Which strain along [0001] under uniaxial stress yields the wanted band gap in BaTiFe2O6 (R3)

At what strain along [0001] under uniaxial stress does the band gap of BaTiFe2O6 (R3) reach 1.53 eV, within 0.01 eV? Calculations with SCAN in VASP answer this. All crystal structures had been relaxed with r2SCAN before these calculations. Only -1, 0, +1 and +2 % are open to calculation.

A first calculation at +1 % gives 1.44 eV. This is too low. With a single run the direction is unknown, so we test -1 % and get 1.53 eV. This is within the tolerance. The search ends.